**Finding the share of Se replaced by S that gives MgSe (NiAs type) a chosen static permittivity**

I tried to determine the share of Se replaced by S at which MgSe (NiAs type) reaches a static permittivity of 15.30, allowing a deviation of 0.04. All runs were done with PBEsol in VASP 6.6.1. Runs were possible only at 0, 16.7, 66.7, 83.3 and 100 %, so I had to choose from these values.

For a starting point I chose 66.7 %. This gave 14.41. The value was below the target, but with only one run I did not know in which direction to change the setting. I therefore tried 100 % next and got 13.40. The straight line through the two most recent points meets the target at about 37 %, so I chose 16.7 % as the nearest possible setting. This gave 15.19. The last step went the right way but not far enough, so I went further on to 0 %. This gave 15.30. The result is within the tolerance, which ended the search after four runs.

The runs I made, listed in the same order as I did them, are shown in this table.

```
share replaced (%)  static relative permittivity
66.7                                       14.41
100                                        13.40
16.7                                       15.19
0                                          15.30
```